Finding the biaxial strain in the (11-20) plane that gives LiO (P6_3/mmc) the desired maximum zone-centre phonon frequency without LO shift

The aim here is to find the biaxial strain in the (11-20) plane at which the maximum zone-centre phonon frequency without LO shift of LiO (P6_3/mmc) reaches 818 cm⁻¹ within 1 cm⁻¹, using PBEsol calculations in VASP 6.6.1. Runs are available at -1, 0, +1 and +2 % and at no other settings, which means the setting in question can only be one of these.

The first run, at +1 %, gives 823 cm⁻¹. Since the value is too high and one run cannot indicate the direction, a second calculation is carried out at 0 %, with a result of 829 cm⁻¹.

From a straight line through the last two runs, the target should be reached at about +1.8 %. The next run is therefore made at +2 %, the nearest setting available, and gives 819 cm⁻¹. This satisfies the tolerance, and the search is complete.